**Matching a wanted band gap within a set of crystals of space group C2**

Using PBE+D3(BJ) in GPAW, we calculate the band gap of 12 crystals of space group C2 one by one until a value of 0.428 eV, within 0.090 eV, turns up. The geometries were taken from an earlier relaxation with PBEsol.

Below, each candidate appears with its mean atomic mass, which is already known.

| candidate | mean atomic mass (u) |
|---|---|
| AlGa2As2P | 58 |
| AlIn4Sb2As3 | 95 |
| Ge2CO6 | 28 |
| NaLi2AgH8N4 | 13 |
| AlIn4As3N2 | 74 |
| Al2Ga2InSb5 | 92 |
| Ga3In2As5 | 81 |
| Al3In2As5 | 69 |
| Al2In5N7 | 52 |
| K2Ag2SiGeO6 | 41 |
| Si2Ge5Sn2Pb | 86 |
| Al6SbAs2P3 | 44 |

Earlier results for crystals of space group C2 show that those with a higher mean atomic mass mostly have a smaller band gap. We use this to guide the choice. For AlIn4As3N2, the first crystal calculated, the band gap is 0.000 eV. Because the result is too low, AlGa2As2P is calculated next. Its mean atomic mass of 58 u is lower, and it yields 1.347 eV. From the last two results, a linear estimate places the target at a mean atomic mass of about 69 u. Among the candidates left, Al3In2As5 with 69 u is nearest. It gives 1.028 eV. The search comes up empty this time. Every result so far, together with the rule we followed, points to a mean atomic mass between 69 u and 74 u for the wanted crystal. Yet no untried candidate has a value in that window. AlIn4As3N2 came closest, with 0.000 eV.